# Finding the right strain along [111] under uniaxial stress for a chosen transverse strain in InSb (rock salt)

Calculations with r2SCAN, run in VASP, are used here to find the strain along [111] under uniaxial stress that brings the transverse strain of InSb (rock salt) to -0.36 % within 0.04 %. Here the choice is restricted: a run can be set up at -1, -0.5, +0.5 and +1 %, but nowhere else.

To begin with, a calculation at -1 % yields 0.45 %. It is well established that a crystal that is stretched in one direction usually shrinks across it. Given that the current value is too high, -0.5 % is the natural next choice, and it yields 0.22 %. Heading the right way but not yet there, the next calculation goes on to +0.5 %. It returns -0.24 %. The direction was right but the distance was not, so +1 % comes next, with a result of -0.46 %. The two neighbouring settings +0.5 % and +1 % straddle the target of -0.36 %, but neither result is close enough to count. The smaller miss belongs to +1 %, with -0.46 %. Joining the two results with a straight line puts the target at about +0.77 %.